SrHfNi4Si4 (C2/m): biaxial strain in the (010) plane required for a target volume per atom

At what biaxial strain in the (010) plane does the volume per atom of SrHfNi4Si4 (C2/m) come to 15.52 Å³, within 0.05 Å³? This is settled by calculations with MACE-MPA-0 in MACE 0.3.16. Runs could be performed at -3, -1.5, 0, +1.5 and +3 % and at no other settings.

The first run, at −1.5 %, gives 14.73 Å³. The result is too low, and because stretching a crystal usually gives it more volume, the search moves to +1.5 %, where the value is 15.27 Å³. By a linear estimate from the last two runs, the target lies at about +2.9 %. The nearest setting, +3 %, yields 15.52 Å³. This falls within the tolerance, which concludes the search.